**Share of Zn replaced by Mg as a means of adjusting the band gap of Zn2TeSe (I-42d)**

The question was at which share of Zn replaced by Mg the band gap of Zn2TeSe (I-42d) comes to 2.421 eV, within 0.050 eV. We answered it with HSE06 calculations in VASP. The calculations used structures that had previously been relaxed with r2SCAN. Runs can be performed at 0, 25, 50, 75 and 100 %, and at no other setting.

A first calculation at 100 % yielded 3.205 eV. Starting at the limit of the range, the first run gave too high a value. The remaining settings all lie on one side of it. Of these, 50 % comes next. Its run gives 2.711 eV.

Drawing a straight line through the last two results gives about 21 % for the target. The closest setting available, 25 %, gave 2.412 eV. The run at 25 % gave 2.412 eV, which meets the target of 2.421 eV. The search took three runs.